## Looking for a crystal with a chosen minimum direct gap among crystals that contain germanium

My aim was to find a crystal among 14 crystals that contain germanium with a minimum direct gap of 6.16 eV, allowing a deviation of 0.20 eV. Each candidate was calculated separately with PBE0@PBE in GPAW. Before these calculations, I had relaxed the crystal structures with r2SCAN.

I started from the known mean atomic mass of the candidates, listed below.

```
candidate,mean atomic mass (u)
Cd4Si3GeN8 (P1),44.91
SiGe2 (I-4m2),57.78
SiGeO4 (C222_1),27.45
Si5Ge (Imm2),35.51
K2GeSnCl6 (Pm),48.22
GeSnO4 (P321),42.56
Si3Ge5Sn2 (Imm2),68.48
Mg2SiGeO6 (R3),24.53
Si6GeC5 (P31m),25.10
ZrGe2O6 (C222),36.94
Hf3Ge3N8 (Pm),61.82
Ge3N4 (P6_3/m),39.13
Hf2GeO6 (P-3m1),58.40
GeO2 (C222_1),34.88
```

For crystals that contain germanium, earlier results suggest that the minimum direct gap is mostly smaller when the mean atomic mass is higher. I used this rule to pick candidates.

For Cd4Si3GeN8, the first candidate, I got a minimum direct gap of 3.75 eV.

This was too low, so I chose a crystal with a lower mean atomic mass next: SiGeO4, whose mean atomic mass is 27.45 u. It gave 7.18 eV.

A straight line through the last two results puts the target at a mean atomic mass of about 32.64 u. Of the candidates left, GeO2 (34.88 u) comes nearest, and it gave 6.27 eV.

This crystal is the one I was looking for, so the search ended there.